## Strain normal to the plane of Cu3Ag3Sn2 (Pmm2) as a function of biaxial strain in the (100) plane

We search for the biaxial strain in the (100) plane that brings the strain normal to the plane of Cu3Ag3Sn2 (Pmm2) to -1.7 %. The tolerance is 0.2 %. All runs use PBEsol in SIESTA 5.4.2. The runs are limited to -1.5, -0.75, +0.75 and +1.5 %.

The first run, at -0.75 %, gives 0.8 %.

The value so far is too high. We know that a crystal that is stretched in a plane usually gets thinner across it. This points to +1.5 % as the next setting. It gives -1.6 %. The tolerance is met, so the search ends. It took two runs in total.